# Searching among crystals that contain ruthenium for a chosen net spin moment per atom

The question here is which of 14 crystals that contain ruthenium has a net spin moment per atom of 1.073 μB, to within 0.050 μB. I calculated the net spin moment per atom of the candidates one after another with LAK, using VASP. For the geometries, I used structures relaxed beforehand with a different method, PBE.

The following table gives the previously calculated density of states near the Fermi level for each candidate.

\begin{tabular}{lrr}
\hline
candidate & structure & DOS within 0.2 eV of the Fermi level (states/eV per atom) \\
\hline
TaRuGePbO6 & F-43m & 0.3 \\
Y2AlRuO6 & Fm-3m & 0.3 \\
Co2NiRu & P-6m2 & 1.0 \\
Co3Ir2Ru & P3m1 & 0.9 \\
HfRuPb2O6 & C2/m & 0.3 \\
AlNi6Ru & P4/mmm & 0.5 \\
BaSrRu2O6 & P4/mmm & 0.3 \\
FeRu & CsCl type & 1.0 \\
CoRu2 & CdI2 type & 0.9 \\
Sr2RuO4 & I4/mmm & 0.2 \\
Sr2HfRuO6 & C2/m & 0.3 \\
FeNi4Ru3 & R-3m & 0.9 \\
NaLaRu2O6 & I-42m & 0.3 \\
Fe2RuBiO6 & R3 & 0.5 \\
\hline
\end{tabular}

Earlier results for crystals that contain ruthenium show that those with a higher density of states near the Fermi level mostly have a larger net spin moment per atom. I used this trend to guide the choice of candidates. The first candidate was Co2NiRu, for which I obtained a net spin moment per atom of 1.396 μB. Since the result is above the target, the next candidate was CoRu2, with a lower density of states near the Fermi level of 0.9 states/eV per atom. This gave 1.061 μB. The crystal thus meets the criterion, and the search was complete after two runs.